The aim is to find the biaxial strain in the (001) plane at which the mean nearest-neighbour distance of RbMg2AsSe (I-4m2) comes to 2.658 Å, within 0.001 Å. Calculations with PBEsol in VASP are used for this. Runs can be carried out at the following settings only: -1.5, -1, -0.5 and 0 %.

A first run is made at 0 %. It gives 2.671 Å. It is known that stretching a crystal usually moves its atoms apart. With the current value too high, this points to -0.5 % as the next setting, which gives 2.667 Å. From a straight line through the last two points, about -1.62 % is expected to meet the target. The nearest setting is -1.5 %, and it gives 2.658 Å. The target is 2.658 Å, and this result falls within the tolerance. The search ends after three runs.